Searching among crystals of space group P3m1 that contain sulfur for a given effective electron mass

The task is to find, among 8 crystals of space group P3m1 that contain sulfur, a crystal whose effective electron mass is 0.104 mₑ within 0.004 mₑ. Each candidate is calculated in turn with PBE, using GPAW with local orbitals. The following table lists the minimum direct gap of the candidates, as found in earlier calculations.

\begin{tabular}{lr}
\hline
candidate & minimum direct gap (eV) \\
\hline
MgZnCdS3 & 1.593 \\
Mg4Te2SeS & 1.496 \\
Zn2CdHgS4 & 0.656 \\
MgZnSeS & 1.610 \\
Zn4Te2SeS & 0.408 \\
Zn3CdS4 & 1.486 \\
Mg2BeSeS2 & 2.396 \\
MgZn5Cd2S8 & 1.584 \\
\hline
\end{tabular}

Earlier results for crystals of space group P3m1 that contain sulfur show that those with a larger minimum direct gap mostly have a larger effective electron mass. We use this to guide the choice.

The search opens with MgZn5Cd2S8, which gives 0.168 mₑ.

To bring the value down, we move to Zn2CdHgS4, whose minimum direct gap of 0.656 eV is smaller. Its result is 0.103 mₑ.

So this is the crystal we were seeking, and no further candidates need be examined.